The search covers 10 crystals of space group P31m that contain sulfur, looking for a shear modulus of 76 GPa with a tolerance of 3 GPa. Each candidate is calculated separately with PBEsol in VASP 6.6.1.

For each candidate, the mean nearest-neighbour distance is known from earlier calculations and appears in the following table.

```
candidate      mean nearest-neighbour distance (Å)
Hg6TeS5                                       2.57
Zn3SiGe2C3S3                                  2.05
Zn6Te3Se2S                                    2.44
Zn3Be3Te2Se3S                                 2.30
Cd6TeSe3S2                                    2.59
Mg6SeS5                                       2.45
Cd6Te5S                                       2.69
Zn3Si2GeC3S3                                  2.04
Cd6TeS5                                       2.55
Zn6TeS5                                       2.34
```

For crystals of space group P31m that contain sulfur, earlier results link a larger mean nearest-neighbour distance with a lower shear modulus in most cases, which indicates where to look next.

1. The first candidate is Zn6Te3Se2S, with a shear modulus of 26 GPa.
2. This is too low, so a crystal with a smaller mean nearest-neighbour distance is next: Zn3SiGe2C3S3, with 2.05 Å. It gives 78 GPa.

With this result the crystal sought is found, and no further candidates are examined.